## Screening the density of states near the Fermi level of films with (11-20) faces that contain hafnium

The question is which of 13 films with (11-20) faces that contain hafnium has a density of states near the Fermi level of 1.20 states/eV per atom, within 0.04 states/eV per atom. The density of states near the Fermi level is calculated with PBEsol in VASP 6.6.1, one candidate at a time.

For each candidate, the mean nearest-neighbour distance is known from earlier calculations and appears in the following table.

```
candidate         crystal structure                     film  mean nearest-neighbour distance (Å)
HfTaC2(11-20)                  R-3m                    9.6 Å                                2.166
HfTaSi2(11-20)                 R-3m                    7.3 Å                                2.522
LuZrHf2(11-20)                P-6m2                    4.8 Å                                2.987
Y2HfB6(11-20)                     –  10 Å, Hf at the surface                                2.037
Zr5Hf3Al2(11-20)                  –   8 Å, Al at the surface                                2.990
HfTa(11-20)                    R-3m                    9.1 Å                                2.840
HfTiC(11-20)                    R3m                    4.8 Å                                2.074
Hf3Rh2Sn5(11-20)                  –   8 Å, Rh at the surface                                2.765
Zr3Hf2(11-20)                     –   8 Å, Hf at the surface                                2.996
Zr2Hf2C3N(11-20)               R-3m                    8.2 Å                                2.204
ZrHfCN(11-20)                   R3m                    6.5 Å                                2.131
HfTaN2(11-20)                 P-6m2                    6.0 Å                                2.083
HfN(11-20)                 wurtzite                    3.5 Å                                2.102
```

For films with (11-20) faces that contain hafnium, earlier results link a larger mean nearest-neighbour distance with a higher density of states near the Fermi level in most cases, which indicates where to look next. The first candidate is Hf3Rh2Sn5(11-20), with a density of states near the Fermi level of 0.59 states/eV per atom. A value that is too low calls for a larger mean nearest-neighbour distance, so Zr3Hf2(11-20), whose mean nearest-neighbour distance is 2.996 Å, is calculated next, giving 1.22 states/eV per atom. This crystal meets the target of 1.20 states/eV per atom, so the search ends after two runs.